Which of 12 crystals that contain manganese has a mean nearest-neighbour distance of 2.5601 Å, within 0.0300 Å? We calculate the mean nearest-neighbour distance for one candidate at a time with MACE-MPA-0 in MACE 0.3.16.

Known mean atomic mass of each candidate:

\begin{tabular}{lr}
\hline
candidate & mean atomic mass (u) \\
\hline
Mn2SbCl (P-6m2) & 66.77 \\
NbMnN (I-4m2) & 53.95 \\
Zr2Mn3Fe3N2 (P-4m2) & 54.28 \\
MnCu3 (Pmmm) & 61.39 \\
MnCo2Ni4Pt (I4/mmm) & 75.33 \\
Mn2Ni3Pt3 (P4mm) & 108.90 \\
TaNbMn2Ru4 (R-3m) & 98.50 \\
MgTi4MnO8 (F-43m) & 28.48 \\
Zr6MnTe2 (P-62m) & 95.28 \\
Y2MnCoO6 (P-6m2) & 38.77 \\
Mn5Fe3Co4 (Pmmm) & 56.50 \\
MnFe2 (CdI2 type) & 55.54 \\
\hline
\end{tabular}

Among crystals that contain manganese, a higher mean atomic mass mostly goes with a larger mean nearest-neighbour distance. Earlier results show this, and the search uses it.

The search begins with Zr6MnTe2, which gives 2.8293 Å. Above the target, so we move to a lower mean atomic mass. MnCo2Ni4Pt has 75.33 u and gives 2.5633 Å. This crystal meets the target of 2.5601 Å. The search ends here.